We want to find the biaxial strain in the (100) plane at which Ni2CuRu2 (C2/m) has a mean nearest-neighbour distance of 2.4840 Å, to within 0.0010 Å. The calculations use PBEsol in VASP 6.6.1. Keep in mind that the runs are limited to -2.4, -1.6, -0.8 and 0 %.

A first run at −1.6 % comes out at 2.4726 Å. The current value is too low. From physics, stretching a crystal usually moves its atoms apart, so the search moves on to −0.8 %. The result is 2.4844 Å. This is within the tolerance, and no further runs are needed.